### Finding the share of Au replaced by Ag that gives Au (fcc) a chosen density

At which share of Au replaced by Ag does Au (fcc) reach a density of 14.917 g/cm³, within 0.400 g/cm³? We answer this with PBEsol calculations in VASP 6.6.1. We can run at 0, 25, 50, 75 and 100 % only.

First, at 25 %: 17.211 g/cm³. That is too high, and one run does not show which way to go, so a second run follows at 50 %. It gives 15.118 g/cm³. That is close enough to the target of 14.917 g/cm³, and the search stops here.